Among 10 crystals that contain oxygen, we look for one with an effective electron mass of 0.23 mₑ, within 0.03 mₑ, calculating each candidate separately with PBE in SIESTA 5.4.2.

Earlier calculations give the band gap for every candidate, as shown in the table.

```
candidate    structure  band gap (eV)
Zr2SiPbO8        I-4m2            1.7
Ca2Li2Mg2O5      P-3m1            4.0
Hf2SiGeO8        I-4m2            4.4
Li2MgPbP2O8        P-3            4.7
SrZn3O4           R-3m            1.5
Li16Ta2N8O         R-3            3.4
In2Ge2O7         Fd-3m            0.7
Li4C2SO5            C2            3.6
PbZrO3            Amm2            2.6
La2YScO6            Pm            3.5
```

Earlier results indicate that, for crystals that contain oxygen, the effective electron mass is mostly larger where the band gap is larger. The choice of candidates follows this pattern.

1. Calculating In2Ge2O7 first gives an effective electron mass of 0.14 mₑ.
2. The result lies below the target. The next candidate therefore has a larger band gap: SrZn3O4, at 1.5 eV, which gives 0.23 mₑ.

With this result, the search has found its crystal after two runs.